# How the biaxial strain in the (001) plane sets the longitudinal speed of sound of GeO2 (rutile)

Here we want to know what biaxial strain in the (001) plane brings the longitudinal speed of sound of GeO2 (rutile) to 8.202 km/s, within a tolerance of 0.010 km/s. Each step is a calculation with PBEsol using Quantum ESPRESSO. Keep in mind that runs can only be done at the following settings: -0.5, 0, +0.5 and +1 %.

At +1 %, the first run comes out at 7.917 km/s.
With the first run at the end of the range and its value too low, the settings on one side are all that is left. The run with 0 % gives 8.113 km/s.
Using a straight line through the two latest results, the estimate is about -0.45 %. The closest setting we can use is -0.5 %, and it yields 8.207 km/s.
Here the result matches the target of 8.202 km/s within the tolerance, and the search ends.